Which of the crystals that contain aluminium has the wanted bulk modulus?

The goal is a bulk modulus of 240.2 GPa, within 6.0 GPa. The candidates are 15 crystals that contain aluminium. We calculate them one after the other with PET-OMat-S, using UPET. We already know the mean nearest-neighbour distance of every candidate from earlier calculations:

| candidate | structure | mean nearest-neighbour distance (Å) |
|---|---|---|
| AlGa2In3As6 | P3m1 | 2.5497 |
| AlCuSn | Ima2 | 2.6797 |
| AlMoN2 | P3m1 | 1.9161 |
| AlGaIn2As4 | Pmm2 | 2.5633 |
| Al4NiPt2Ru | Pmmm | 2.5818 |
| ScAlAsP | Pmn2_1 | 2.4482 |
| Al2Co2Cu | R3m | 2.4977 |
| Zn2AlAuTe4 | I-42m | 2.6772 |
| Al5FeCu4 | P4/mmm | 2.5386 |
| Al3NiCu3 | Cm | 2.5015 |
| ScAl2GaN4 | P4mm | 2.0208 |
| ZrHfAlN3 | P3m1 | 2.1612 |
| Al6Pt6W | Cm | 2.5445 |
| Al4CuIr | P4/mmm | 2.5558 |
| Al2Cu2Pt | C2/m | 2.5661 |

For crystals that contain aluminium, earlier results show that a larger mean nearest-neighbour distance mostly goes with a lower bulk modulus. We use this to pick the next candidate. Candidate 1 is Al2Cu2Pt. We get a bulk modulus of 146.6 GPa. Too low. We move to a smaller mean nearest-neighbour distance and choose ZrHfAlN3, whose mean nearest-neighbour distance is 2.1612 Å. The result is 241.1 GPa. So this crystal is the one we wanted. We stop.